Tuning the volume per atom of TiAl2Pt (Heusler) by strain along [110] under uniaxial stress

The question is which strain along [110] under uniaxial stress brings the volume per atom of TiAl2Pt (Heusler) to 15.204 Å³, within 0.006 Å³. Each run uses PBE in VASP. Available settings for runs: -1, -0.5, 0, +0.5 and +1 %, and none in between.

The search starts at 0 % and gets 15.188 Å³.

It is known that stretching a crystal usually gives it more volume. With the current value too low, the next setting is +1 %, giving 15.246 Å³.

On a straight line through the last two points, the target lies at about +0.28 %. A run at the nearest setting, +0.5 %, gives 15.216 Å³.

Between the neighbouring settings 0 % and +0.5 % the result passes 15.204 Å³, yet neither result is within tolerance. Closest: +0.5 %, with 15.216 Å³. Interpolating linearly gives about +0.29 %.

The runs above, in sequence:

```
strain (%)  volume per atom (Å³)
0                         15.188
1                         15.246
0.5                       15.216
```